**Search for the strain along [111] under uniaxial stress that gives CsKPtF6 (F-43m) the wanted mean nearest-neighbour distance**

Here the question is at what strain along [111] under uniaxial stress the mean nearest-neighbour distance of CsKPtF6 (F-43m) comes to 2.1954 Å within 0.0006 Å, and it is answered by PET-MAD-S 1.6 calculations run in UPET 0.3.1. At 0, +1, +2 and +3 %, and at no other setting, runs could be performed.

The search begins at 0 %, where the result is 2.2016 Å. The first run was made at one end of the available range, and its result was too high. Only settings on one side of it therefore remain, and the next run uses +1 %, which gives 2.1987 Å. Joining the last two runs by a straight line gives an estimate of about +2.1 %, and the closest setting that can be used, +2 %, gives 2.1954 Å. The result meets the target of 2.1954 Å within the tolerance, which ends the search.